# Finding a crystal with a chosen mean nearest-neighbour distance among crystals of space group R3m that contain selenium

Which of 9 crystals of space group R3m that contain selenium has a mean nearest-neighbour distance of 2.6979 Å, to within 0.0100 Å? We calculate the mean nearest-neighbour distance for one candidate at a time, using PBEsol in the unnamed plane-wave code.

The mean atomic mass is already known for every candidate and is listed in the table below.

```
candidate    mean atomic mass (u)
Cd5Te2Se2S                 100.73
Mg4TeSe3                    57.72
Cu3AsSeS3                   55.09
Mg2Pb2TeSe3                103.44
MnHgSeS                     91.64
Li3TaSe3S                   58.84
ZnPbSeS                     95.90
InCuSe2                     84.08
Sn4Se7S                     88.31
```

To guide the choice, we use what earlier results for crystals of space group R3m that contain selenium show, namely that a higher mean atomic mass usually comes with a larger mean nearest-neighbour distance. We start with MnHgSeS, for which the calculation gives 2.5724 Å. That falls short, so we pick a candidate with a higher mean atomic mass, namely Mg2Pb2TeSe3 (103.44 u), which yields 2.6959 Å. With this result the search ends, since the crystal matches the target of 2.6979 Å.